Finding the biaxial strain in the (0001) plane at which GaAlP2 (R3m) reaches a given volume per atom

For GaAlP2 (R3m), a volume per atom of 21.754 Å³ is wanted, with a tolerance of 0.100 Å³. The biaxial strain in the (0001) plane is changed from run to run, and the volume per atom is calculated each time with PW91 in GPAW. Runs are restricted to a fixed set of settings, namely 0, +1.5, +3 and +4.5 %.

The first run is made at 0 %, and a value of 21.047 Å³ is obtained. A value that is too low has been obtained. As stretching a crystal usually gives it more volume, the next run is made at +3 %. This run yields 22.023 Å³.

A linear estimate from the last two runs puts the target at about +2.2 %. Since the nearest setting that can be used is +1.5 %, the next run is made there. It gives 21.531 Å³. The search ends here without success. Between +1.5 % and +3 % there is no further setting, and the target of 21.754 Å³ is passed somewhere between their results, yet both lie outside the tolerance. +1.5 % gives the nearest value, 21.531 Å³. Interpolating linearly, about +2.2 % would be needed.